The question for this part of the work was at what pressure the elastic constant C12 of Ta2C (CdI2 type) comes to 195.8 GPa, within 1.0 GPa. We answered it with PBEsol calculations in VASP. The calculations could only be carried out at 0, 3, 6 and 9 GPa, so the answer has to be read from these settings.

At 0 GPa, the first calculation returned 169.7 GPa. After the first run, made at an extreme of the range, came out too low, the direction of the search was fixed, and the following run at 3 GPa produced 178.6 GPa. The last two runs, joined by a straight line, point to about 8.8 GPa. At 9 GPa, the nearest setting we could use, the calculation gave 196.2 GPa. That is close enough to the target of 195.8 GPa, and no further runs were needed.